We look for the strain along [11-20] under uniaxial stress at which ScAlN2 (R-3m) has a volume per atom of 9.860 Å³, within 0.009 Å³. All runs use rSCAN in VASP 6.6.1. At present, runs can be done only at 0, +1, +2 and +3 %.

We start at 0 % and obtain 9.796 Å³. It is known that stretching a crystal usually gives it more volume. With the value too low, the next setting is +2 %, and it gives 9.914 Å³.

A linear estimate from the last two runs puts the target near +1.1 %. We run at +1 %, the closest available setting, and get 9.854 Å³. This is within tolerance of the target, so the search ends.